Setting the volume per atom of Sr2TaRuO6 (P4/mmm) by strain along [110] under uniaxial stress

Objective: find the strain along [110] under uniaxial stress at which the volume per atom of Sr2TaRuO6 (P4/mmm) reaches 12.61 Å³, within 0.01 Å³. Method: PBEsol calculations in VASP. Only the settings 0, +0.75, +1.5 and +2.25 % can be run.

Run 1 at 0 %: 12.58 Å³. The current value is too low. Since stretching a crystal usually gives it more volume, the next run uses +1.5 %. It gives 12.64 Å³. A straight line through the last two runs reaches the target at about +0.75 %. The nearest available setting is +0.75 %, which gives 12.61 Å³. This is within tolerance of the target, and the search ends.